Crystals that contain cadmium selected by their elastic constant C44

We ask which of 11 crystals that contain cadmium has an elastic constant C44 of 14.23 GPa, within 1.00 GPa. The elastic constant C44 is calculated with PBEsol in the unnamed code, one candidate at a time. As a starting point, the following table gives the volume per atom of each candidate, taken from earlier calculations.

```
candidate      structure  volume per atom (Å³)
Ga4CdBi4S            R3m                  30.3
Mg2Cd2TeS3           R3m                  25.8
ZnCdHgTe3           P3m1                  32.1
GaCdSbSe             R3m                  28.3
CdPbSeS           P4/mmm                  24.2
CdCu3SiSnO8          R3m                  11.2
BeCd4Se5             I-4                  25.3
CdSn2Se2S           P3m1                  24.1
LaCdGe            P6_3mc                  24.7
AlCd2Cu5          I4/mmm                  13.7
AlGa3Cd4As4S4        R3m                  23.6
```

Within crystals that contain cadmium, earlier results link a larger volume per atom to a lower elastic constant C44 in most cases, which offers a guide for the search.

We begin with Ga4CdBi4S, for which the calculation gives 18.46 GPa.

As the value is too high, the next candidate should have a larger volume per atom. For ZnCdHgTe3, with 32.1 Å³, the calculation gives 14.30 GPa.

The search thus ends with this crystal, which matches the target of 14.23 GPa within the tolerance. In total it took two runs.